### HfTi2Nb3N6 (C2/m): finding the share of N replaced by C that gives the wanted lattice parameter a

The task is to find the share of N replaced by C that brings the lattice parameter a of HfTi2Nb3N6 (C2/m) to 13.5452 Å, within 0.0070 Å. Calculations with MACE-MPA-0 in MACE answer it. At present the workflow accepts just the settings 0, 16.7, 50, 83.3 and 100 %.

We begin with a run at 83.3 %, which gives 13.7100 Å. We are above the target, but one result cannot show the direction. A second run at 100 % gives 13.7878 Å. A straight line through the last two runs reaches the target at about 48 %. The nearest available setting is 50 %, and it gives 13.5977 Å.

Still short of the target, we push further to 16.7 %, which gives 13.5413 Å. This is within the tolerance, so the search ends. We interpolate between the runs and find that 13.5452 Å exactly corresponds to about 19.0 %.